Here, 11 crystals of space group I-4 that contain nitrogen are candidates for a refractive index of 2.371, with a tolerance of 0.010. Their refractive indices are calculated singly with PBEsol, run in the unnamed plane-wave code, until one fits.

The table below lists the candidates together with their band gap, as obtained in earlier calculations.

| candidate | band gap (eV) |
|---|---|
| Cd2SiGeN4 | 1.31 |
| Ba2SiGeN4 | 2.38 |
| Ag2AsPN4 | 1.16 |
| ScAl2InN4 | 2.55 |
| SiGe5N8 | 2.21 |
| Sr2SiGeN4 | 3.40 |
| Si5GeN8 | 3.56 |
| Zn2GaPN4 | 2.43 |
| Al5AsN4 | 1.76 |
| Zr5HfN8 | 1.44 |
| Ge5SnN8 | 1.32 |

Previous results for crystals of space group I-4 that contain nitrogen reveal that the band gap and the refractive index tend to move in opposite directions, those with a larger band gap mostly having a lower refractive index. This helps to narrow the search.

For Cd2SiGeN4, the first crystal examined, the result is 2.501.

The result exceeds the target, and the search turns to a larger band gap. The choice is SiGe5N8, at 2.21 eV, which yields 2.366.

This is the crystal the search was meant to find, and it took two runs to reach it.